Finding the pressure that gives Al3B5As8 (Pm) the wanted mean nearest-neighbour distance

Goal: find the pressure at which the mean nearest-neighbour distance of Al3B5As8 (Pm) reaches 2.069 Å, within 0.002 Å. Calculations with PBE+D3(BJ) in the unnamed code answer this. The settings open to us are limited to 0, 1.5, 3 and 6 GPa.

The first run, at 0 GPa, gives 2.076 Å. Pressure usually brings the atoms closer together. With the current value too high, that points to 3 GPa, which gives 2.060 Å. By a straight line through the last two points, the target lies at about 1.3 GPa. The run at 1.5 GPa, the closest setting available, gives 2.068 Å. This is within the tolerance, so the search ends.